Adjustment of pressure toward a set effective hole mass for Ti2SiSnO8 (Pmmm)

The effective hole mass of Ti2SiSnO8 (Pmmm) was to be brought to 1.72 mₑ, within 0.01 mₑ, by choosing the pressure. Each run used PBEsol in VASP 6.6.1. Runs were possible only at 0, 4, 8 and 16 GPa.

The first run, at 0 GPa, gave 1.86 mₑ.

The search opened at an extreme setting. The value there exceeded the target, so the next run moved inward to 8 GPa, which yielded 1.78 mₑ.

A straight line through the two latest runs gave about 14.0 GPa for the target, so the next run was at 16 GPa, the closest available. It gave 1.71 mₑ.

The tolerance was met at this point, and the search for 1.72 mₑ was complete.